The task is to find, among 12 crystals of space group R3m, one whose minimum direct gap is 0.7 eV to within 0.1 eV. Each candidate is calculated in turn with r2SCAN+D4 in VASP 6.6.1. The crystal structures used here had been relaxed beforehand with PBEsol. The table below lists the candidates with their mean atomic mass, which is already known.

```
candidate   mean atomic mass (u)
MgZnTe2                     86.2
Bi3Sb5                     154.5
Cd4HgTe5                   128.8
Cd4HgSe5                   104.5
AlBN2                       16.5
Zn5TeS4                     58.3
NaBiSeS                     85.8
InAlN2                      42.5
Zn2Cd5Se6S                  85.6
CuSbSeO                     70.1
Al2SbP                      51.7
Ga2AsP                      61.3
```

Since earlier results for crystals of space group R3m show the minimum direct gap mostly falling as the mean atomic mass rises, we choose candidates with this in mind.

1. A calculation for InAlN2 comes first and yields 1.3 eV.
2. Since the value is too high, we look for a higher mean atomic mass. Zn5TeS4, at 58.3 u, gives 0.7 eV.

This is the crystal we were looking for, so the search ends after two runs.